This entry follows a search among 10 crystals of three elements for a volume per atom of 13.6 Å³, to within 0.9 Å³. Each candidate was calculated in turn with MACE-MPA-0 in MACE. Below are the candidates with their mean atomic mass, a property known in advance.

```
candidate,mean atomic mass (u)
CaZn3O4 (P3m1),37.5
CdHg2Te3 (C2),149.4
Cd2SnO4 (spinel),58.2
Hf4C3O (R-3m),95.7
GaSbN2 (P3m1),54.9
NbNi4P2 (P4_2/mnm),55.7
MgCu4O5 (R3m),35.8
BaSrAs (Imm2),100.0
ZrPtGe2 (Pmn2_1),107.9
HfGaNi (P-62m),102.3
```

For crystals of three elements, previous calculations suggest a simple rule: where the mean atomic mass is higher, the volume per atom is mostly larger. The next candidate is picked accordingly. A first calculation for NbNi4P2 yields a volume per atom of 11.9 Å³. That is too low, so a crystal with a higher mean atomic mass comes next: Cd2SnO4, with a mean atomic mass of 58.2 u. It gives 14.4 Å³. This crystal meets the target of 13.6 Å³ and is the one we wanted. The search took two runs.